The aim is to determine at which strain along [100] under uniaxial stress the mean nearest-neighbour distance of Ti2N2O (Cmc2_1) reaches 1.8392 Å, within 0.0004 Å. This is addressed with calculations at the PBEsol level in Quantum ESPRESSO 7.5. Calculations are available only at -1, 0, +1 and +2 %.

The search begins at 0 %, where the result is 1.8420 Å. The value obtained so far is too high. Since stretching a crystal usually moves its atoms apart, the next setting is -1 %, which gives 1.8394 Å. The result meets the target of 1.8392 Å within the tolerance, so the search stops after two runs.